We look for the thickness of a film with (100) faces that brings the net spin moment per atom of MnGaGe (P4/nmm) to 0.87 μB, allowing a deviation of 0.01 μB. The runs are PBE calculations carried out in GPAW. Here the available settings are 3.9, 5.9, 7.9 and 9.9 Å, and results exist for no others.

A first calculation at 3.9 Å yields 1.07 μB.

We started at one end of the available settings, and the value there is too high. Only the settings on the opposite side can help, so the next run uses 7.9 Å and yields 0.87 μB. That is the answer: 7.9 Å, with a value of 0.87 μB, meets the target of 0.87 μB, found after two runs.